**A wanted minimum direct gap for AlGaIn2P4 (R3m), reached by changing the biaxial strain in the (0001) plane**

Goal: the biaxial strain in the (0001) plane at which the minimum direct gap of AlGaIn2P4 (R3m) reaches 0.710 eV, within 0.010 eV. Calculations use LDA in SIESTA. The input structures had been relaxed with r2SCAN first. The available settings are -1.6, -0.8, 0, +0.8 and +1.6 %. No others can be run.

At 0 %, the first calculation gives 0.790 eV.
Above target. With one point the trend is unknown, so −1.6 % is tried next. Result: 0.889 eV.
The last two points on a straight line give about +1.29 % for the target. The run goes to +1.6 %, the nearest option, and gives 0.679 eV.
Drawing a straight line through the two latest runs points to about +1.13 %. So the next run is at +0.8 %, which gives 0.735 eV.
+0.8 % and +1.6 % are adjacent settings. Their results bracket the target of 0.710 eV. Neither lies within the tolerance. The nearer one is +0.8 %, giving 0.735 eV. The target would be reached at about +1.16 % on a straight line between them.